# Locating a specified mean nearest-neighbour distance among crystals of space group I-4

Candidates: 11 crystals of space group I-4. The mean nearest-neighbour distance of each is calculated in turn with PET-MAD-S 1.6 in UPET until one reaches 2.43 Å within 0.03 Å. The candidates and their known mean atomic mass values are as follows.

```
candidate   mean atomic mass (u)
CdGePbSe4                  101.2
CuAuRe2O8                   63.4
HfTiGe2O8                   41.6
Al2HgS4                     54.7
ZnCu2GeSe4                  72.6
Al2CuAgTe4                  92.0
MgHg4S5                     98.7
SiSnPb2As4                 107.6
MgZn4S5                     44.6
AlGaAg2S4                   55.1
MgCd4S5                     63.4
```

Within crystals of space group I-4, earlier results link a higher mean atomic mass to a larger mean nearest-neighbour distance in most cases. The selection relies on this. The search starts with CuAuRe2O8, which gives 1.82 Å. To raise the value, a crystal with a higher mean atomic mass is taken: SiSnPb2As4, at 107.6 u. Its result is 2.55 Å. Joining the last two results by a straight line gives a mean atomic mass of roughly 100.3 u for the target. The closest candidate left is CdGePbSe4, with 101.2 u. It gives 2.50 Å. From a straight line through the two latest results, the target corresponds to a mean atomic mass of about 92.2 u. The next candidate is Al2CuAgTe4, at 92.0 u, with a result of 2.63 Å. The value for Al2CuAgTe4 is further from the target than before, which the rule of thumb does not predict. Other factors besides the mean atomic mass apply, and the search proceeds. Since the value exceeds the target, ZnCu2GeSe4 is chosen next for its lower mean atomic mass of 72.6 u. Result: 2.41 Å. This is the crystal sought, and the search ends.